Using SevenNet-0 in SevenNet, the elastic constant C11 of 10 crystals of space group P3m1 is calculated one at a time until one comes to 364 GPa, within 10 GPa. We already have the volume per atom of each candidate from earlier calculations. I have listed them here:

\begin{tabular}{lr}
\hline
candidate & volume per atom (Å³) \\
\hline
Ni3Si5Bi & 15.46 \\
Al4As3P & 22.85 \\
Al2GaN3 & 11.00 \\
Zr4Hf2CN5 & 12.24 \\
Zn5PbTe6 & 31.87 \\
MgMn5Se3S3 & 24.48 \\
Zn2TeSe & 26.60 \\
ZrSi2C3 & 12.34 \\
Al2CuIr & 14.41 \\
TaNbN2 & 13.33 \\
\hline
\end{tabular}

What helps here is that, for crystals of space group P3m1, earlier results show a larger volume per atom mostly going with a lower elastic constant C11. I picked candidates on that basis.

I started with TaNbN2, which gave 262 GPa. The value is too low, so the next choice was Al2GaN3, whose volume per atom is smaller at 11.00 Å³. It came out at 360 GPa. Since that is close enough to 364 GPa, this crystal is the one the search was meant to find, and the search ends after two runs.